The question is which biaxial strain in the (001) plane gives LaSc (P4/mmm) a strain normal to the plane of 2.5 %, within 0.3 %. It is answered by calculations with PBEsol, carried out in GPAW 26.7.0. Calculations are available only at the following settings: -2, -1, +1 and +2 %.

At +1 %, the first run yields -1.3 %. It is known that a crystal that is stretched in a plane usually gets thinner across it. With the current value too low, the next run therefore uses -2 % and returns 2.7 %. The result agrees with the target of 2.5 % within the tolerance, so the search stops here. Between the runs, interpolation puts exactly 2.5 % at about -1.85 %.